Which of 12 films that contain tin had a surface energy of 0.824 J/m², within 0.030 J/m²? We calculated one candidate after another with PBEsol in SIESTA. The mean nearest-neighbour distance of each candidate was known from earlier calculations:

| candidate | crystal structure | film | mean nearest-neighbour distance (Å) |
|---|---|---|---|
| Ag3Sn(100) | Pmmn | 7.2 Å | 2.9282 |
| SnO2(100) | Pbcn | 7.2 Å | 2.0358 |
| PtSn4(110) | Ccce | 5.6 Å | 2.6946 |
| WSn2(0001) | P6_222 | 12.5 Å | 2.7847 |
| Cu2AuSn(001) | Cmcm | 8.8 Å | 2.6947 |
| Li2AgSn(110) | F-43m | 9.3 Å | 2.7248 |
| In2Sn(010) | C2/m | 5.0 Å | 3.1557 |
| AuSn2Pb2(100) | Aea2 | 6.9 Å | 2.7848 |
| Cu3Sn(100) | Pmmn | 6.5 Å | 2.5962 |
| AuSn4(001) | Ccce | 6.7 Å | 2.7233 |
| GeSn(10-10) | NiAs type | 6.7 Å | 2.8666 |
| AuSn(10-10) | NiAs type | 11.3 Å | 2.8026 |

We relied on a trend seen earlier for films that contain tin, where those with a larger mean nearest-neighbour distance mostly had a lower surface energy. The search began with Cu3Sn(100), at 1.380 J/m². The value exceeded the target, so we moved to a larger mean nearest-neighbour distance and took Ag3Sn(100) (2.9282 Å), which gave 0.920 J/m². This was too high, so the next candidate had a larger mean nearest-neighbour distance: In2Sn(010), at 3.1557 Å. It gave 0.523 J/m². The results from three runs and the search rule narrowed the mean nearest-neighbour distance of the wanted crystal to between 2.9282 Å and 3.1557 Å. No untried candidate fell inside those bounds, so the search ended without a find. The closest value obtained was 0.920 J/m², for Ag3Sn(100).